This section searches for the biaxial strain in the (001) plane that brings the strain normal to the plane of ZnHg2Pd (Pmm2) to 2.36 %, to within 0.50 %, using PBEsol calculations in GPAW. The choice is limited to -3, -1.5, +1.5 and +3 %, since these are the only settings at which runs can be made.

The result of the first run, at +3 %, is -5.04 %.

It is known that a crystal that is stretched in a plane usually gets thinner across it. As the value obtained so far is too low, the search moves to -1.5 %, and the result there is 2.19 %. This is within the tolerance of the target, so the search ends after two runs.